The task is to tune the biaxial strain in the (10-10) plane for Mg4ZnO5 (R-3m) until its minimum direct gap is 3.466 eV, give or take 0.030 eV. Each run is a PBE calculation in the unnamed code. The available settings are -3, -1.5, 0, +1.5 and +3 %. No other values can be run.

First run: 0 %. Result: 3.247 eV. This is too low. One run does not show which way to go. So a second run is made at -1.5 %. It gives 3.368 eV. A straight line through the last two runs reaches the target at about -2.7 %. The nearest available setting is -3 %. It gives 3.484 eV. This meets the target. At -3 %, the value is 3.484 eV. The search took three runs.

The table sums up the runs. The rows follow the order of calculation.

<table>
<tr><th>strain (%)</th><th>minimum direct gap (eV)</th></tr>
<tr><td>0</td><td>3.247</td></tr>
<tr><td>-1.5</td><td>3.368</td></tr>
<tr><td>-3</td><td>3.484</td></tr>
</table>